The question is at which pressure the density of IrO2 (rutile) reaches 12.043 g/cm³, within 0.010 g/cm³. I answer it with PBEsol calculations in the unnamed code. I can run the calculations only at the following settings: 0, 1.5, 3 and 6 GPa.

My first calculation is at 0 GPa, with a result of 11.808 g/cm³. The result so far is too low. Since pressure raises the density, I move to 3 GPa, which gives 11.928 g/cm³. The linear estimate from the last two runs is about 5.9 GPa. The closest setting is 6 GPa. It gives 12.043 g/cm³. This is close enough to 12.043 g/cm³, so no further run is needed.